The aim is to find, among 9 crystals that contain tungsten, a crystal whose density of states near the Fermi level is 0.34 states/eV per atom within 0.01 states/eV per atom. Each candidate is calculated in turn with PBE in CP2K 2026.2.

We list the volume per atom of the candidates in the table below. The values are taken from earlier calculations.

<table>
<tr><th>candidate</th><th>volume per atom (Å³)</th></tr>
<tr><td>ReW2 (Fmmm)</td><td>15.652</td></tr>
<tr><td>NbW (CsCl type)</td><td>16.924</td></tr>
<tr><td>TiNi3Ir3W (Pmm2)</td><td>13.372</td></tr>
<tr><td>NbW3CN3 (Cm)</td><td>12.424</td></tr>
<tr><td>TiWGeC (R3m)</td><td>13.662</td></tr>
<tr><td>WMoSi4 (P4/mmm)</td><td>13.595</td></tr>
<tr><td>NbW4C5 (P-6m2)</td><td>10.627</td></tr>
<tr><td>HfNbWC3 (P3m1)</td><td>11.219</td></tr>
<tr><td>NbWMo2 (P2/m)</td><td>16.462</td></tr>
</table>

The choice of candidates is guided by earlier results for crystals that contain tungsten. In these, the density of states near the Fermi level is mostly higher when the volume per atom is larger.

Candidate 1 is NbW. Its density of states near the Fermi level is 0.62 states/eV per atom.

Since the value is too high, TiWGeC is taken next for its smaller volume per atom of 13.662 Å³. The result is 0.62 states/eV per atom.

The result is above the target. A smaller volume per atom is chosen next: NbW4C5, with 10.627 Å³, which gives 0.26 states/eV per atom.

A linear estimate gives a volume per atom of about 11.301 Å³. Among the remaining candidates, HfNbWC3 comes closest at 11.219 Å³. It gives 0.35 states/eV per atom.

The crystal therefore meets the target. No further candidates were examined.